Search over biaxial strain in the (110) plane for Mn2AlCo (F-43m). Goal: maximum lasting d-shell moment = 3.334 μB within 0.020 μB. Runs: PBEsol+DMFT, w2dynamics 1.1.5 on the bands of Quantum ESPRESSO 7.5. Input structures: relaxed with r2SCAN. The DMFT results are for the paramagnetic state at 600 K. Runs are available only at -3, -1.5, 0, +1.5 and +3 %.

Initial setting 0 %, result 3.163 μB. To see which way to go from a value that is too low, run at -3 %. It gives 2.879 μB.

A line through the last two results gives about +1.8 %. Nearest setting is +1.5 %, result 3.248 μB. From a linear fit to the last two runs, target near +2.5 %. Closest setting +3 % gives 3.330 μB. The result is close enough to 3.334 μB. Search ends.